**Log: screening crystals of the NiAs type by Debye temperature**

Goal: among 15 crystals of the NiAs type, one with a Debye temperature of 337.9 K, within 20.0 K. I run r2SCAN in VASP on the candidates one after the other. From earlier calculations I already have the mean nearest-neighbour distance of each candidate:

```
candidate,mean nearest-neighbour distance (Å)
PtPb,2.808
IrPb,2.782
ZrSe,2.755
YSb,3.137
WN,2.182
NbP,2.547
PaN,2.487
AuSi,2.629
NiSe,2.485
PdTe,2.810
MgS,2.601
SnTe,3.213
PbS,2.995
MoP,2.458
NbSe,2.641
```

I go by a trend among crystals of the NiAs type: a larger mean nearest-neighbour distance usually comes with a lower Debye temperature. The first candidate is PdTe, and its Debye temperature comes out as 177.3 K. Too low. I moved to NbP, whose mean nearest-neighbour distance is smaller (2.547 Å), and got 541.9 K. The linear estimate from the last two results is a mean nearest-neighbour distance of about 2.694 Å. The closest remaining candidate is NbSe, at 2.641 Å, which gives 405.9 K. That is too high, so next is a crystal with a larger mean nearest-neighbour distance: IrPb, at 2.782 Å. It gives 220.0 K. Linear estimate: mean nearest-neighbour distance about 2.693 Å. Nearest remaining: ZrSe, 2.755 Å. Result: 391.1 K. Stopping the search. By the guiding rule and what I have computed, the mean nearest-neighbour distance of the crystal I am after should sit between 2.755 Å and 2.782 Å. None of the remaining candidates lies there. Closest so far: ZrSe, at 391.1 K.